Among 13 crystals of space group P-3m1, the search looks for a density of 2.885 g/cm³, within 0.300 g/cm³. Each candidate receives its own calculation with PBE in VASP 6.6.1.

The candidates and their known mean atomic masses are as follows.

```
candidate   mean atomic mass (u)
Cu2SiSnO4                   42.2
YSc2F9                      29.2
HfMo3N4                     65.3
Sc2AlRu3                    70.0
AlGaCu2O4                   36.0
NbMoN2                      54.2
ZrHfAl2Si2                  63.3
Ag2Pb3                     167.5
K2CoNiO4                    32.5
Rb2LiAu3                   128.1
Cs2MgTiBr6                  81.7
ScGa3O6                     35.0
Si3Ge                       39.2
```

For crystals of space group P-3m1, earlier results link a higher mean atomic mass to a higher density in most cases. The choice of the next candidate follows this trend. A calculation for ZrHfAl2Si2, the first candidate, gives a density of 6.237 g/cm³. The result exceeds the target. The search moves to a lower mean atomic mass and takes YSc2F9 (29.2 u), which gives 2.667 g/cm³. With this match, the search concludes after two runs.